To find a crystal with an electron affinity of 3.525 eV (tolerance 0.050 eV) among 9 films that contain indium, we calculated candidates individually with RPBE+D3 in GPAW. The crystal structures used here had previously been relaxed with PBEsol. As a starting point, the following table gives the band gap of each candidate from earlier calculations.

```
candidate       crystal structure                     film  band gap (eV)
InI(001)                        –  12 Å, In at the surface            1.5
InP(110)                        –    8 Å, P at the surface            1.4
In3Tl2I5(001)                   –  12 Å, Tl at the surface            1.6
GaInAsN(11-20)               P3m1                    7.5 Å            0.7
K2In3I5(001)                    –   12 Å, K at the surface            2.1
In3Au2I5(001)                   –  12 Å, Au at the surface            1.2
Al2In2PN3(010)                 Cm                    5.3 Å            0.8
InAs(110)             zinc blende                    8.6 Å            0.9
GaInSbN(11-20)               P3m1                    3.9 Å            1.6
```

Guided by earlier results for films that contain indium, candidates were chosen on the basis that a larger band gap mostly goes with a smaller electron affinity among them.

With GaInAsN(11-20) as the first candidate, the electron affinity is 4.308 eV.

Next, In3Au2I5(001) was chosen for its larger band gap of 1.2 eV, since the previous value was too high. It yields 3.958 eV.

Being too high, the value calls for a larger band gap. For InI(001), with 1.5 eV, the result is 3.269 eV.

Assuming a linear relation between the last two points, the target corresponds to a band gap of roughly 1.4 eV. Among the candidates left, InP(110) is closest at 1.4 eV, and it yields 3.764 eV.

With the results in hand and the search rule applied, the wanted crystal is expected to have a band gap between 1.4 eV and 1.5 eV. Among the candidates not yet tried, none lies in that range, and the search therefore ends here. The closest value was found for InP(110), namely 3.764 eV.